## Search for the pressure that sets the volume per atom of LaYCo2Si2 (P4mm)

Using PBEsol in VASP 6.6.1, runs at several settings of the pressure are made until the volume per atom of LaYCo2Si2 (P4mm) lies within 0.06 Å³ of 17.66 Å³. Calculations are available only at 0, 2, 4 and 6 GPa.

The first run, at 0 GPa, gives 18.06 Å³. The value so far is too high. Since pressure lowers the volume per atom, the next setting is 4 GPa, which gives 17.25 Å³. A straight line through the last two runs reaches the target at about 2.0 GPa. The nearest available setting is 2 GPa, which gives 17.62 Å³. This run is within the tolerance, and the search concludes after three runs.